Target density for YSc2InN4 (Pmmm): a search over the biaxial strain in the (100) plane

The aim here is to find the biaxial strain in the (100) plane that gives YSc2InN4 (Pmmm) a density of 5.78 g/cm³ within 0.01 g/cm³. All calculations were done with PBEsol in VASP 6.6.1. Only 0, +1, +2 and +3 % can be used as settings.

I started at 0 %, which gives 5.87 g/cm³. The value so far is too high. Since stretching a crystal usually lowers its density, I moved to +2 %, which gave 5.69 g/cm³. A straight line through the last two runs reaches the target at about +1.0 %. The nearest available setting is +1 %, which gives 5.78 g/cm³. This is within the tolerance of the target, so I stopped the search here.